# Screening crystals that contain copper for a chosen formation energy

Which of 14 crystals that contain copper has a formation energy of -0.554 eV/atom, within 0.050 eV/atom? To answer this, we calculate the formation energy of one candidate after another with MACE-MPA-0 in MACE. Earlier work has established the mean nearest-neighbour distance of all candidates. The values are as follows.

| candidate | structure | mean nearest-neighbour distance (Å) |
|---|---|---|
| GaCuSn2O6 | Pmm2 | 2.037 |
| AlCuO2 | P6_3/mmc | 1.888 |
| NiCu5 | P-6m2 | 2.540 |
| YCu3Au2O6 | C2/m | 1.893 |
| Al8Cu2PtRu | C222 | 2.562 |
| TiAl3Cu | P3m1 | 2.565 |
| AlCo2Cu | P-6m2 | 2.490 |
| CuAgPt2 | P4/mmm | 2.757 |
| Al2CuRh | P4mm | 2.531 |
| Mn2InCuTe4 | I-42m | 2.690 |
| MnAl2Cu | P4/mmm | 2.593 |
| AlCuSe2 | R3m | 2.382 |
| InCu2 | I4/mmm | 2.640 |
| NiCu2Pt | R-3m | 2.544 |

Earlier results for crystals that contain copper show that those with a larger mean nearest-neighbour distance mostly have a higher formation energy as well. This guides the choice of the next candidate.

1. The first calculation, for Al8Cu2PtRu, yields a formation energy of -0.432 eV/atom.
2. The result exceeds the target. We therefore turn to AlCo2Cu, whose mean nearest-neighbour distance is smaller at 2.490 Å, and obtain -0.024 eV/atom.
3. For AlCo2Cu, the value moved away from the target rather than toward it. The mean nearest-neighbour distance is therefore not the only factor, and the search goes on. As the result is too high, we proceed to AlCuSe2, whose mean nearest-neighbour distance of 2.382 Å is smaller. The calculation gives -0.556 eV/atom.

This meets the requirement, and the search is complete after three runs.